### Finding the strain along [100] under uniaxial stress that gives Li2ZnCdP2 (P-4m2) its desired uniaxial stress

Calculations with CHGNet 0.3.0, performed in the chgnet package, are used to locate the strain along [100] under uniaxial stress at which Li2ZnCdP2 (P-4m2) has a uniaxial stress of 0.8 GPa, within 0.1 GPa. Calculations are available only at the following settings: -2, -1, +1 and +2 %.

Starting at -2 % gives a value of -0.7 GPa. It is well established that more stretching needs more tensile stress. As the current result was too low, the setting -1 % was the sensible next choice, and it returned -0.3 GPa. On a linear estimate from the last two runs, the target lies near +1.8 %. The nearest setting on offer is +2 %, with a result of 0.8 GPa. That is close enough to the target of 0.8 GPa, so the search stops after three runs.